How the biaxial strain in the (001) plane sets the mean nearest-neighbour distance of Sr2HfSnO6 (P4/m)

The aim here is to find the biaxial strain in the (001) plane at which Sr2HfSnO6 (P4/m) has a mean nearest-neighbour distance of 2.157 Å, give or take 0.001 Å, using calculations with PBEsol in GPAW 26.7.0. Any answer has to come from a short list, since runs are available at -1, 0, +1 and +2 % and nowhere in between.

Starting at 0 %, we obtain 2.167 Å. Because stretching a crystal usually moves its atoms apart, a value that is too high points towards −1 %. Running that setting yields 2.157 Å. This falls within the tolerance of the target, and the search ends after two runs.